### Mg3Zn2CdO6 (Cm): setting the density by biaxial strain in the (001) plane

Search log for Mg3Zn2CdO6 (Cm): which biaxial strain in the (001) plane gives a density of 4.364 g/cm³, with a tolerance of 0.007 g/cm³? Each point is a MACE-MPA-0 calculation in MACE. Runs can be done at -1.2, 0, +1.2 and +2.4 % only.

The search starts at 0 %, which gives 4.410 g/cm³. Because stretching a crystal usually lowers its density, a value that is too high means stepping toward +1.2 %. Result: 4.360 g/cm³.

Close enough to 4.364 g/cm³. Done after two runs. For the record, interpolating between the runs puts exactly 4.364 g/cm³ near +1.10 %.